Which pressure gives TiSi2 (Fddd) the wanted volume per atom

At which pressure does the volume per atom of TiSi2 (Fddd) reach 13.63 Å³, within 0.03 Å³? We answer this with r2SCAN calculations in the unnamed code. The search is limited to the settings 0, 2, 4 and 6 GPa.

A first run at 0 GPa returns 13.96 Å³.

Because pressure lowers the volume per atom, a result that is too high points to 2 GPa as the next setting. That run gives 13.78 Å³.

A straight line through the last two runs reaches the target at about 3.7 GPa. The nearest available setting is 4 GPa, which gives 13.61 Å³.

The result matches the target of 13.63 Å³ within the tolerance, and the search stops after three runs.